Using HSEsol in VASP, I went through 11 crystals that contain boron one at a time to find one with a minimum direct gap of 4.509 eV, allowing 0.200 eV. The crystal structures had been relaxed with PBE before these calculations.

The table below gives the known mean atomic mass of each candidate.

```
candidate  structure  mean atomic mass (u)
AlGaBN3         P3m1                  24.9
AlB5N6            R3                  13.8
B2PN             R3m                  16.7
LuScB2O6         R-3                  33.8
B2AsN          P-4m2                  27.6
B2SbAs          P3m1                  54.6
In3BN4          P3m1                  51.4
GaInB2N4       P-42m                  32.8
GaInBN3         P3m1                  39.6
InBP2          P-4m2                  46.9
AlB2N3          Imm2                  15.1
```

Among crystals that contain boron, earlier results showed mean atomic mass and minimum direct gap mostly moving in opposite directions: a higher mean atomic mass usually meant a smaller minimum direct gap. This guided the choice. I started with InBP2, which gave 1.133 eV. The result was below the target, so the next candidate needed a lower mean atomic mass. I chose AlGaBN3 (24.9 u), which gave 4.483 eV. That matched the target of 4.509 eV within the tolerance, which made this crystal the answer.